The target is a mean nearest-neighbour distance of 2.267 Å for ZrHf3N4 (Imm2), within 0.001 Å. I varied the strain along [010] under uniaxial stress and calculated each setting with r2SCAN in VASP. The runs are limited to -2, -1, 0, +1 and +2 %.

I started at 0 %. That gives 2.256 Å. The current value is too low. The relevant fact here is that stretching a crystal usually moves its atoms apart. Following it, the next setting is +1 %. That run gives 2.262 Å. A straight line through the last two runs reaches the target at about +1.8 %. The nearest available setting is +2 %, which gives 2.267 Å. That result meets the target within the tolerance. No further runs are needed.

Below are all the runs I just described, in the order they were made.

| strain (%) | mean nearest-neighbour distance (Å) |
|---|---|
| 0 | 2.256 |
| 1 | 2.262 |
| 2 | 2.267 |